# Which of the crystals that contain nitrogen has the wanted minimum direct gap

We search 9 crystals that contain nitrogen for one with a minimum direct gap of 0.7 eV, within 0.1 eV. One candidate at a time is calculated with SCAN in GPAW 26.7.0. Before these calculations, the structures had been relaxed with r2SCAN, which is a different method.

The mean atomic mass is known for all candidates and is given below.

| candidate | mean atomic mass (u) |
|---|---|
| Sc2AlBN4 (Pm) | 23.0 |
| AlGaInN3 (Cm) | 42.3 |
| ZnInNO (Pmc2_1) | 52.6 |
| ZnAlNO (Pmc2_1) | 30.6 |
| GaN (wurtzite) | 41.9 |
| AlSiCN (P3m1) | 20.3 |
| Au3N (ReO3 type) | 151.2 |
| Y2In3N5 (Immm) | 59.2 |
| GaAlN2 (P-4m2) | 31.2 |

For crystals that contain nitrogen, earlier results give a useful rule: when the mean atomic mass is higher, the minimum direct gap is mostly smaller. The choice below follows this rule.

Candidate 1 is GaN, with a calculated minimum direct gap of 2.4 eV. The value exceeds the target, so a crystal with a higher mean atomic mass comes next. For Y2In3N5, with 59.2 u, the result is 0.7 eV. The result lies within the tolerance around the target, which makes this crystal the answer to the search.